### Target minimum direct gap among crystals that contain magnesium

The question is which of 12 crystals that contain magnesium reaches a minimum direct gap of 5.480 eV, within 0.100 eV. I compute the candidates one by one with r2SCAN+D3(BJ) in the unnamed plane-wave code.

For each candidate, the formation energy is available from earlier calculations:

| candidate | structure | formation energy (eV/atom) |
|---|---|---|
| MgSi2GeO7 | C2 | −2.71 |
| MgSn5O6 | Pmm2 | −1.58 |
| Mg2SiSnO6 | R3 | −2.66 |
| MgTiO3 | R3c | −3.26 |
| MgSnO3 | R-3 | −2.37 |
| La2MgGeO6 | R-3 | −3.18 |
| MgCdH4O4 | C2/m | −1.53 |
| MgHfSi2O7 | C2 | −3.28 |
| MgSi2SnO7 | C2 | −2.75 |
| MgP2O6 | C2/m | −2.37 |
| MgZnO2 | C2/m | −2.30 |
| MgZn2N2 | P-3m1 | −0.37 |

Earlier results for crystals that contain magnesium show that those with a higher formation energy mostly have a smaller minimum direct gap. I used this to choose among the candidates.

Starting with MgCdH4O4, I obtain a minimum direct gap of 3.640 eV. Too low, so next comes Mg2SiSnO6 with a lower formation energy of −2.66 eV/atom, giving 4.548 eV. To bring the value up, I pick La2MgGeO6, with a lower formation energy (−3.18 eV/atom), and get 5.003 eV. That is too low, so I take a crystal with a lower formation energy next: MgHfSi2O7, with −3.28 eV/atom. It gives 5.550 eV. This crystal meets the target of 5.480 eV, which ends the search.